### Screening of crystals that contain germanium for a chosen band gap

I wanted to find which of 11 crystals that contain germanium has a band gap of 1.7 eV, within 0.1 eV, calculating the band gap for one candidate at a time with HSE06@PBE in GPAW 26.7.0. The crystal structures were relaxed beforehand with PBEsol.

For every candidate, the mean atomic mass was known beforehand. It is listed below.

| candidate | mean atomic mass (u) |
|---|---|
| HfGeSn2N4 (Cm) | 68 |
| GeTe (rock salt) | 100 |
| In4GeO8 (C2/m) | 51 |
| SiGe3O8 (R-3) | 31 |
| ZrPtGe (half-Heusler) | 120 |
| SiGeSn4N8 (Pm) | 49 |
| MgGeO3 (R-3) | 29 |
| Zn2GeSnO6 (C2/m) | 42 |
| Zr2SiGeO8 (Pmmm) | 34 |
| HfGe3O8 (Immm) | 44 |
| ZnGeAsP (P-4) | 61 |

Among crystals that contain germanium, earlier results indicate that a higher mean atomic mass usually comes with a smaller band gap. This tells me which candidate to try. I started with Zr2SiGeO8 and obtained 3.3 eV. Since the value exceeds the target, I took HfGeSn2N4, whose mean atomic mass is higher at 68 u. The result was 1.7 eV. With this result inside the tolerance, I have found the crystal, after two runs.